**Adjustment of pressure to meet a density specification for Cu2PI (P-6m2)**

Target: a density of 5.62 g/cm³ for Cu2PI (P-6m2), within 0.03 g/cm³. The setting varied is pressure, and the density is calculated with PBE+D3(BJ) using GPAW. Runs are available only at 0, 1.5, 3 and 6 GPa.

A first calculation at 0 GPa returns 5.34 g/cm³.
So far the value is too low, and pressure raises the density. On that basis 1.5 GPa is next. Outcome: 5.53 g/cm³.
Continuing in the same direction to 3 GPa yields 5.68 g/cm³.
No available setting meets the target. Neighbours 1.5 GPa and 3 GPa bracket 5.62 g/cm³, yet both miss the tolerance. Closest: 3 GPa, at 5.68 g/cm³. Linear interpolation puts the target at about 2.4 GPa.